## Locating the wanted elastic constant C11 among crystals that contain boron

The search covers 11 crystals that contain boron and looks for an elastic constant C11 of 95.0 GPa within 10.0 GPa. Each candidate is calculated in turn with MACE-MPA-0+D3(BJ) in MACE. Each candidate's volume per atom, as obtained in earlier calculations, is given here.

```
candidate          volume per atom (Å³)
Ga5BN6 (R3)                       10.23
BAs (wurtzite)                    13.75
B2S3 (P3_121)                     17.83
BSb (zinc blende)                 18.26
SrTi2B2O7 (R32)                   15.81
ScAlB2N4 (P-42m)                   8.77
AlBP2 (P-4m2)                     15.08
B2PN (P-6m2)                      11.56
B6As5N (P31m)                     12.48
Ga3B2SbAs4 (R3m)                  19.69
AlBN2 (P3m1)                       8.11
```

For crystals that contain boron, the elastic constant C11 is mostly lower where the volume per atom is larger, according to earlier results. The next candidate is chosen on this basis. The first candidate is AlBN2, with an elastic constant C11 of 413.7 GPa. To lower the result, B2S3 is tried, with a larger volume per atom of 17.83 Å³. It gives 59.3 GPa. From a straight line through the last two runs, the target lies near a volume per atom of 16.85 Å³. SrTi2B2O7 (15.81 Å³) is nearest among the rest and gives 92.8 GPa. With this crystal the target 95.0 GPa is met, and the search ends after three runs.